## Which of the crystals that contain palladium has the desired maximum atomic spin moment

Which of 12 crystals that contain palladium has a maximum atomic spin moment of 3.926 μB, within 0.100 μB? To answer this, PBE calculations are run in VASP on one candidate after another.

For each candidate, the density of states near the Fermi level is already known from earlier calculations. These values are listed below.

| candidate | DOS within 0.2 eV of the Fermi level (states/eV per atom) |
|---|---|
| Mn2PdPt (P4mm) | 1.166 |
| Ni2PdPt (I4/mmm) | 1.503 |
| Ni2Pd (Immm) | 1.667 |
| PdRuSi (P-62m) | 0.884 |
| MnFeNi5Pd (Amm2) | 0.707 |
| FeNi3Pd3Pt (P-4m2) | 1.257 |
| Fe3NiPdPt (Pmm2) | 0.608 |
| MnZnPd2 (Pmmm) | 0.307 |
| MnFePd5Pt (Pmmm) | 0.768 |
| Fe4Pd3 (R-3m) | 0.988 |
| Co3Pd2 (R-3m) | 1.037 |
| Fe2PdPt (Pmmm) | 0.687 |

Among crystals that contain palladium, earlier results show that those with a higher density of states near the Fermi level mostly have a smaller maximum atomic spin moment. This trend guided the choice of candidates. For MnFeNi5Pd, the first candidate, the maximum atomic spin moment is 3.452 μB. As this is below the target, the next candidate is Fe3NiPdPt, whose density of states near the Fermi level of 0.608 states/eV per atom is lower. Its calculation yields 2.937 μB. The calculation for Fe3NiPdPt departs from the expected trend and moves away from the target. This indicates that other factors besides the density of states near the Fermi level play a part. The search continues with the remaining candidates. With the result too low, MnZnPd2 is chosen next for its lower density of states near the Fermi level of 0.307 states/eV per atom. It gives 3.905 μB. With this result the search is complete: this crystal is the one that was looked for, and it took three runs to find it.